We wanted to find the thickness of a film with (111) faces at which the net spin moment per atom of MnPt3 (Cu3Au type) came to 1.244 μB, within 0.004 μB, and answered this with r2SCAN calculations in the unnamed code. We took the crystal structures as previously relaxed with PBEsol. Runs could be carried out only at 6.7, 11.2, 15.6 and 20.1 Å, so the search was restricted to these settings.

The first run, at 20.1 Å, gave 1.157 μB. With the first run at the end of the available range and its result too low, every remaining candidate lay on one side. We took 11.2 Å next and obtained 1.192 μB. Since the last step had not gone far enough, we continued to 6.7 Å, which gave 1.241 μB. With the result inside the tolerance around the target of 1.244 μB, the search finished after three runs.

For reference, the runs were tabulated as follows, in the sequence in which they were performed.

```
thickness (Å)  net moment per atom (μB)
20.1                              1.157
11.2                              1.192
6.7                               1.241
```